**Crystals with the rock-salt structure: screening by volume per atom**

Target: a volume per atom of 10.69 Å³ ± 1.00 Å³, sought among 10 crystals with the rock-salt structure. Each candidate is a separate PET-OMat-S+D3(BJ) calculation in UPET 0.3.1. Known values of mean atomic mass for all candidates:

```
candidate	mean atomic mass (u)
CsBr	106
BaS	85
LaN	76
RbF	52
YN	51
AlN	20
KBr	60
SrTe	108
NaCl	29
NaI	75
```

For crystals with the rock-salt structure, earlier results link a higher mean atomic mass to a larger volume per atom in most cases, so candidates were chosen with this in mind. A first calculation for NaI returns 32.25 Å³. The value is above the target, so AlN is chosen for its lower mean atomic mass of 20 u. Its result is 8.17 Å³. Draw a straight line through the last two results. It reaches the target near a mean atomic mass of 26 u. The closest remaining candidate is NaCl (29 u), and it gives 21.69 Å³. The search was closed at this point. Its rule, together with the values found so far, narrows the mean atomic mass of the crystal sought to between 20 u and 29 u. None of the candidates still untried lies within that range, and the closest result remains AlN's, at 8.17 Å³.